Calculations with PBEsol in Quantum ESPRESSO are used to locate the biaxial strain in the (0001) plane at which the mean nearest-neighbour distance of ZnHgTeS (P3m1) equals 2.5081 Å to within 0.0009 Å. Runs are available only at -0.75, 0, +0.75 and +1.5 %.

We begin at +0.75 % and obtain 2.5202 Å.
The result so far is too high. Since stretching a crystal usually moves its atoms apart, the next run uses -0.75 %, which gives 2.5076 Å.
The result matches the target of 2.5081 Å within the tolerance, so the search stops after two runs.
By interpolation between runs, a value of exactly 2.5081 Å corresponds to about -0.690 %.